# Which of the crystals that contain zinc has the wanted band gap

Here we look for a crystal among 12 crystals that contain zinc with a band gap of 1.4 eV, within 0.1 eV, calculating the band gap with revPBE in ABINIT candidate by candidate. All calculations start from structures that had already been relaxed with PBE.

For every candidate, the mean atomic mass is known in advance. Here it is:

\begin{tabular}{lr}
\hline
candidate & mean atomic mass (u) \\
\hline
MgZnO2 (Cmmm) & 30.42 \\
ZnCdSeS (R3m) & 72.21 \\
MgZn3O4 (Pmm2) & 35.56 \\
ZnHgSeS (R3m) & 94.25 \\
ZnPt (P4/mmm) & 130.23 \\
ZnSnN2 (P-4m2) & 53.03 \\
Mg3Zn2CdSe6 (P3m1) & 65.83 \\
Zn2Cd3TeSe4 (Cm) & 91.15 \\
ZnO (wurtzite) & 40.69 \\
MgZnO2 (P3m1) & 30.42 \\
ZnPb4Te3S2 (Cm) & 134.11 \\
MgZnO2 (R-3m) & 30.42 \\
\hline
\end{tabular}

In earlier results for crystals that contain zinc, the ones with a higher mean atomic mass mostly had a smaller band gap. This serves as a guide for the search.

The first crystal calculated is MgZnO2 (Cmmm). Its band gap is 2.2 eV. To bring the value down, a crystal with a higher mean atomic mass is needed. Mg3Zn2CdSe6, with a mean atomic mass of 65.83 u, gives 1.3 eV. So this is the crystal in question, and the search stops after two runs.